At which thickness of a film with (100) faces does BaHCl (P4/nmm) have an electron affinity of 1.20 eV, within 0.01 eV? To find out, we run PBE+D4 calculations in VASP 6.6.1 at several settings. All structures had been relaxed with PBEsol before the properties were calculated with a different method. Calculations are available only at 4.3, 6.5, 8.7 and 10.9 Å, so the answer has to be chosen from among these settings.

The first run, at 8.7 Å, gives 1.23 eV. Since the result is too high and a single point gives no direction, a second run at 6.5 Å is needed. It yields 1.30 eV.

This moved away from the target, so we turn round and try 10.9 Å, on the other side, obtaining 1.20 eV. That is close enough to the target, and the search is complete after three runs.